**Tuning the density of BaSrZrTiO6 (F-43m) by biaxial strain in the (001) plane**

For BaSrZrTiO6 (F-43m), the aim is a density of 5.518 g/cm³ within 0.020 g/cm³, reached by varying the biaxial strain in the (001) plane. The runs use r2SCAN in VASP. Runs can be carried out at -2, -1, 0, +1 and +2 %, and at no other setting.

At 0 %, the initial run gives 5.688 g/cm³. The value obtained so far is too high. Since stretching a crystal usually lowers its density, the next run uses +1 %, which gives 5.607 g/cm³. A straight line through the last two runs reaches the target at about +2.1 %. The nearest available setting is +2 %, which gives 5.527 g/cm³. This satisfies the tolerance, which concludes the search.